The question is which of the 12 crystals of space group P6_3/mmc reaches a minimum direct gap of 0.45 eV within 0.09 eV. Each candidate gets its own calculation with LDA in Quantum ESPRESSO 7.5. Earlier calculations give the volume per atom for each candidate. They are listed below.

```
candidate  volume per atom (Å³)
SrO                        19.2
Si                         19.7
Rb2Te                      38.2
WSe2                       19.5
YAgO2                      15.7
WO2                        11.1
Na3P                       21.8
CsLiO                      16.1
K3P                        31.5
WS2                        17.2
WTe2                       24.3
SnClF                      29.7
```

The candidates are crystals of space group P6_3/mmc. In earlier results for such crystals, a larger volume per atom mostly went with a smaller minimum direct gap. This rule guides the search. WSe2 goes first and gives 1.61 eV. This is above the target. A candidate with a larger volume per atom is needed, and K3P (31.5 Å³) is chosen. It gives 0.42 eV. Its value meets the target of 0.45 eV. This is the crystal that was looked for.